Which biaxial strain in the (001) plane gives VCr2Te4 (C2/m) a maximum atomic spin moment of 2.865 μB? A deviation of up to 0.005 μB is accepted. The maximum atomic spin moment is calculated with PBEsol in VASP. Runs are possible only at -3, -2, -1 and 0 %.

We start at -3 % and get 2.839 μB. The result is too low, and the first run sat at the edge of the range. So only one direction is left. Running -1 % gives 2.899 μB. The linear estimate from the last two runs is about -2.1 %. We take -2 %, the nearest available, and obtain 2.868 μB. This is within the tolerance. The search ends.